The question is which biaxial strain in the (111) plane gives Li2O (antifluorite) a maximum zone-centre phonon frequency without LO shift of 530.15 cm⁻¹, to within 1.00 cm⁻¹. I answered it with PBEsol calculations in VASP. Runs are only available at -1.6, -0.8, 0, +0.8 and +1.6 %.

Starting at 0 %: 538.69 cm⁻¹. Too high. With one point the direction is unclear, so a second run at -1.6 % gives 553.21 cm⁻¹. Drawing a straight line through the last two results gives about +0.94 %. At +0.8 %, the closest setting, the result is 534.05 cm⁻¹. A straight line through the last two runs reaches the target at about +1.29 %. The nearest available setting is +1.6 %, which gives 529.71 cm⁻¹. That is close enough, so the search stops after four runs.